# Matching a set lattice thermal conductivity at 300 K within crystals of space group P3m1

The aim is to find, among 10 crystals of space group P3m1, one with a lattice thermal conductivity at 300 K of 78 W/(m K), within 2 W/(m K). Candidates are calculated one by one with PET-OMat-S in UPET. The table lists the Debye temperature of every candidate, taken from earlier calculations.

<table>
<tr><th>candidate</th><th>elastic Debye temperature (K)</th></tr>
<tr><td>SrMg2AsP</td><td>380</td></tr>
<tr><td>AlGa2As2P</td><td>365</td></tr>
<tr><td>Al4AsP3</td><td>486</td></tr>
<tr><td>Mg2ZnCdO4</td><td>410</td></tr>
<tr><td>MgCd3Te2Se2</td><td>175</td></tr>
<tr><td>Al3GaIn2As6</td><td>302</td></tr>
<tr><td>Al2InAs3</td><td>315</td></tr>
<tr><td>ZnCd5Te4Se2</td><td>172</td></tr>
<tr><td>BeCd5Te4Se2</td><td>176</td></tr>
<tr><td>InAlN2</td><td>521</td></tr>
</table>

Among crystals of space group P3m1, a higher Debye temperature mostly goes with a higher lattice thermal conductivity at 300 K, according to earlier results. The search uses this.

Starting with AlGa2As2P gives a lattice thermal conductivity at 300 K of 29 W/(m K). This is too low, so the next candidate has a higher Debye temperature: InAlN2, with 521 K. It gives 78 W/(m K). This is the crystal that was looked for, after two runs.